The aim is to find the share of Ga replaced by Sc at which the band gap of GaInCu2O4 (P-3m1) reaches 2.094 eV, within 0.010 eV. Calculations with HSE06 in VASP are used to answer this. The crystal structures were relaxed beforehand with a different method, PBEsol. Calculations are available only at the settings 0, 33.3, 66.7 and 100 %.

At 66.7 %, the first calculation yields 2.048 eV. The value is below the target, and one result alone does not indicate the direction to go. A second run at 33.3 % gives 1.990 eV. A linear estimate from the last two results places the target near 93 %. The closest setting that can be used is 100 %, and it yields 2.087 eV. The result falls within the tolerance, which ends the search after three runs.